Which strain along [111] under uniaxial stress gives the wanted minimum direct gap for Al4Sb3P (P-43m)

The minimum direct gap of Al4Sb3P (P-43m) should come to 1.537 eV, within 0.006 eV. I search over the strain along [111] under uniaxial stress, with HSE06@PBE in GPAW 26.7.0. Structural relaxation was done separately, with PBEsol. Only 0, +1, +2 and +3 % can be computed, so I stay with those.

First run, at +2 %: 1.470 eV. Below the target. To find the direction, I add a run at +3 %. It gives 1.422 eV. A straight line through the last two runs reaches the target at about +0.6 %. The nearest setting available is +1 %, which gives 1.510 eV. The last two points, joined by a straight line, put the target near +0.4 %. Closest available: 0 %. It gives 1.540 eV. This is close enough to 1.537 eV. The search ends after four runs.